The task is to find, among 9 crystals of four elements, a crystal whose formation energy is −0.93 eV/atom, within 0.07 eV/atom. Each candidate is calculated in turn with PBEsol as implemented in Quantum ESPRESSO.

For each candidate, the volume per atom from earlier calculations is given in the table below.

```
candidate    structure  volume per atom (Å³)
MgAlSe2I          P2/m                  27.0
BaHfCuO4          I4mm                  13.1
YScAl2N4          P2/m                  10.5
MgCd2Te2Se          Cm                  31.7
La2MgHfO6          R-3                  12.8
Mg2SiGeO6           Cc                  11.4
NbVIn2O8            P2                  11.5
Li2NbVO6            R3                  10.3
Ca6As2I3Br3      P-4m2                  30.9
```

Among crystals of four elements, a larger volume per atom has mostly gone together with a higher formation energy in earlier results, and the choice of candidates is guided by this. For Mg2SiGeO6, the first candidate, the formation energy comes out as −2.55 eV/atom. Since the result is too low, the next candidate should have a larger volume per atom. We choose MgAlSe2I, with 27.0 Å³, and obtain −0.74 eV/atom. Since the result is too high, the next candidate should have a smaller volume per atom. We choose BaHfCuO4, with 13.1 Å³, and obtain −2.37 eV/atom. The search ends here without a match for the target of −0.93 eV/atom. The results obtained so far, read alongside the guiding rule, indicate that the wanted crystal should have a volume per atom between 13.1 Å³ and 27.0 Å³. No candidate that remains untried has a volume per atom in this interval. Of the crystals computed, MgAlSe2I came closest, with a value of −0.74 eV/atom.